Out of 12 crystals that contain silver, the aim was to find one with a density of 6.64 g/cm³, allowing 0.40 g/cm³. Candidates were calculated one after another with PBEsol in VASP 6.6.1. The mean atomic mass of each candidate was already known and was listed in the table below.

```
candidate      structure  mean atomic mass (u)
AgPt              P4/mmm                   151
InAgTeS       I2_12_12_1                    96
AgIr                R-3m                   150
In2CuAg             Pmm2                   100
NiAgPt2             R-3m                   139
AgAsO3               R3m                    46
Ag5BiS4           Cmc2_1                    88
In8NiAg3              C2                   108
AlAg                P2/m                    67
CdAg2SiS4          I-42m                    61
Ag2HgGeTe3Se          Cm                   119
AgPd3         Cu3Au type                   107
```

Earlier data on crystals that contain silver showed a higher mean atomic mass mostly paired with a higher density. The next candidate was chosen with this in mind. The search started with AgAsO3. Its density was 5.61 g/cm³. The last value fell short of the target, so CdAg2SiS4, with its higher mean atomic mass of 61 u, was calculated next, giving 4.66 g/cm³. For CdAg2SiS4, the result went the wrong way despite the rule of thumb. Clearly mean atomic mass was not all that mattered, and the search continued. Since the value was below the target, the search moved to a higher mean atomic mass with Ag5BiS4, at 88 u, which gave 7.23 g/cm³. Being too high, the result led to the choice of AlAg, a crystal with a lower mean atomic mass of 67 u, which yielded 6.92 g/cm³. With the value inside the tolerance around the target of 6.64 g/cm³, this crystal was the answer, found after four runs.